## Thickness of a film with (100) faces required for a target surface energy in SnPb (Pmma)

This record addresses the following question: at which thickness of a film with (100) faces does the surface energy of SnPb (Pmma) reach 0.550 J/m², within 0.008 J/m²? The answer is determined by calculations with PBEsol in GPAW. The search is restricted to the computed settings, namely 4.7, 7.1, 9.5 and 11.8 Å.

The first run, at 4.7 Å, gives 0.397 J/m². A value that is too low at the outermost setting leaves only one direction open. This was the outcome of the first run, and the search continued with 9.5 Å, which gave 0.501 J/m². The last step moved in the right direction but not far enough. The next run, at 11.8 Å, gives 0.552 J/m². The search therefore ends, having required three runs in total.